### Setting the strain normal to the plane of BN (P6_3/mmc) by varying the biaxial strain in the (0001) plane

Using rVV10 in Quantum ESPRESSO, we search for the biaxial strain in the (0001) plane at which the strain normal to the plane of BN (P6_3/mmc) equals −0.426 %, give or take 0.040 %. Since calculations could be done at -2.4, -1.2, +1.2 and +2.4 % only, the question must be answered among these values.

We begin at −1.2 % and obtain −0.197 %. Too high so far. Since one run alone does not show which way to go, a second one follows at −2.4 %, yielding −0.411 %. This lies within the tolerance, so −0.426 % counts as reached after two runs in total.